## In2Se2S (P3m1): finding the pressure that gives the wanted lattice parameter c

Goal: a lattice parameter c of 8.66 Å for In2Se2S (P3m1), within 0.03 Å, by adjusting the pressure. Calculations: PBE+D3(BJ), VASP. The only settings available for runs are 0, 1.5, 3 and 6 GPa.

Starting at 0 GPa, I get 9.26 Å. The result so far is too high. Since pressure usually shortens the lattice parameters, I moved to 3 GPa, which gives 8.82 Å. Still short of the target in the same direction. At 6 GPa the result is 8.66 Å. That is within the tolerance, so the search ends here.